In this example we search among 12 crystals that contain silicon. The goal is a mean nearest-neighbour distance of 1.681 Å, within 0.040 Å. We run SevenNet-0 calculations in SevenNet, one candidate after another. Before starting, look at the mean atomic mass. The table gives it for all candidates.

| candidate | mean atomic mass (u) |
|---|---|
| La4InSi4Sn (P4/m) | 90.2 |
| Si6GeC7 (R3m) | 23.2 |
| CoNiSi4 (R-3m) | 38.3 |
| SiGeO4 (P2_1) | 27.5 |
| SiGeO4 (P6_3mc) | 27.5 |
| Ti2Ni2SiGe (Pmn2_1) | 52.3 |
| MgAg2SiTe4 (Aem2) | 97.3 |
| SiPb (wurtzite) | 117.6 |
| LaZnNiSi (Cmmm) | 72.8 |
| SnSiO4 (P6_3mc) | 35.1 |
| Nb2SiS (Imm2) | 61.5 |
| SiGe3O8 (C2/m) | 31.2 |

Here is a useful pattern from earlier results. Among crystals that contain silicon, the mean nearest-neighbour distance is mostly larger when the mean atomic mass is higher. This guides the search.

1. Let us begin with MgAg2SiTe4. Its mean nearest-neighbour distance is 2.671 Å.
2. The value lies above the target. The next candidate should have a lower mean atomic mass. SiGeO4 (P2_1) has 27.5 u, and it gives 1.671 Å.

This crystal is the one we wanted. The search ends after two runs.